# Finding the strain along a shortest lattice vector under uniaxial stress at which WS2 (single layer) reaches a given minimum direct gap

Calculations with GFN1-xTB in tblite 0.8.0 are used to find the strain along a shortest lattice vector under uniaxial stress that brings the minimum direct gap of WS2 (single layer) to 1.966 eV, within 0.020 eV. Calculations are available only at the following settings: 0, +1.5, +3 and +4.5 %.

The search begins at 0 %, with a result of 2.160 eV. Because the first setting lay at the limit of the range and the value came out too high, only one side is left to search. The run at +3 % gives 1.961 eV.

This is within the tolerance, which ends the search after two runs. Between the runs, an interpolated value of exactly 1.966 eV lies at about +2.92 %.